For TaB2 (P6/mmm), we vary the pressure until the product of resistivity and mean free path matches 5.605 ×10⁻¹⁶ Ω m² to within 0.007 ×10⁻¹⁶ Ω m², calculated with PBEsol in the unnamed code. Only the settings 0, 2, 4 and 8 GPa are admissible for the calculations.

Starting from 0 GPa, the calculation gives 5.703 ×10⁻¹⁶ Ω m². The first run used a setting at one end of the available range and gave a value above the target, so only settings on one side remain. The next run, at 2 GPa, gives 5.665 ×10⁻¹⁶ Ω m². A straight line through the last two runs reaches the target at about 5.2 GPa. The nearest available setting, 4 GPa, gives 5.605 ×10⁻¹⁶ Ω m². This value falls inside the tolerance, which concludes the search.